# A search of zinc-doped crystals by maximum gap near the Fermi level

The goal is to find which of 13 zinc-doped crystals has a maximum gap near the Fermi level of 2.830 eV, within 0.100 eV. The maximum gap near the Fermi level is calculated with rev-vdW-DF2 in VASP 6.6.1, one candidate at a time. The table below lists the distance to the site's neighbours of each candidate. These values come from earlier calculations.

| candidate | crystal structure | defect | mean distance to neighbours (Å) |
|---|---|---|---|
| BN | P-6m2 | Zn-doped, +1% biaxial strain in the (0001) plane, cell of 36 atoms | 1.88 |
| WS2 | P6_3/mmc | Zn-doped, cell of 24 atoms | 2.46 |
| Ge2Sb2Te5 | P-3m1 | Zn-doped, cell of 36 atoms | 3.04 |
| MnPS3 | C2/m | Zn-doped, cell of 30 atoms | 2.57 |
| GeBi2Sb2Te7 | P3m1 | Zn-doped, cell of 36 atoms | 3.14 |
| GeBi4Se7 | P-3m1 | Zn-doped, cell of 36 atoms | 3.04 |
| SnBiSbTe4 | R3m | Zn-doped, cell of 28 atoms | 3.24 |
| YGe2SbTe5 | P3m1 | Zn-doped, cell of 36 atoms | 3.14 |
| GeSb4Te7 | P-3m1 | Zn-doped, cell of 36 atoms | 3.14 |
| SbI3 | R-3 | Zn-doped, cell of 32 atoms | 2.87 |
| BiSbTe2Se | R3m | Zn-doped, cell of 35 atoms | 3.09 |
| CdCl2 | R-3m | Zn-doped, cell of 36 atoms | 2.50 |
| CrInCl2O2 | Pmm2 | Zn-doped, cell of 24 atoms | 2.26 |

Earlier results for zinc-doped crystals show a trend. Those with a larger distance to the site's neighbours mostly have a smaller maximum gap near the Fermi level. We use this to guide the choice.

The first crystal to be calculated is Zn-doped GeBi2Sb2Te7. It gives 0.449 eV.

Since the value is too low, the search moves to a smaller distance to the site's neighbours. The next candidate is Zn-doped CrInCl2O2, with 2.26 Å. It gives 1.067 eV.

This is too low. The next choice is Zn-doped BN, which has a smaller distance to the site's neighbours of 1.88 Å. Its result is 2.822 eV.

This crystal meets the target. No further candidates need to be checked.